Band gap across crystals of space group C2/c that contain oxygen: search for a target value

Which of 10 crystals of space group C2/c that contain oxygen has a band gap of 2.741 eV, within 0.090 eV? The band gap is calculated with r2SCAN in VASP, one candidate at a time. The formation energy of each candidate is known from earlier calculations, as listed below.

```
candidate   formation energy (eV/atom)
LuAlSi2O7                       −3.246
NaZnBO3                         −2.125
SbO2                            −1.575
NaMgAlO3                        −2.570
NaCaBO3                         −2.760
TaPO5                           −2.836
NaMgGaO3                        −2.127
NaMgBO3                         −2.664
Al2SiO5                         −3.177
BaSrZrHfO6                      −3.688
```

For crystals of space group C2/c that contain oxygen, a higher formation energy has mostly gone with a smaller band gap in earlier results. The choice is guided by that.

First up: NaMgGaO3, with a band gap of 2.918 eV.

Since the result exceeds the target, NaZnBO3 follows, with a higher formation energy of −2.125 eV/atom, and yields 3.756 eV.

Contrary to the rule of thumb, NaZnBO3 takes the result away from the target, showing that formation energy is not the whole story. Searching continues. With the value too high, SbO2 is tried next for its higher formation energy of −1.575 eV/atom. Result: 2.741 eV.

That matches the target of 2.741 eV, so this is the crystal the search was looking for. Total: three runs.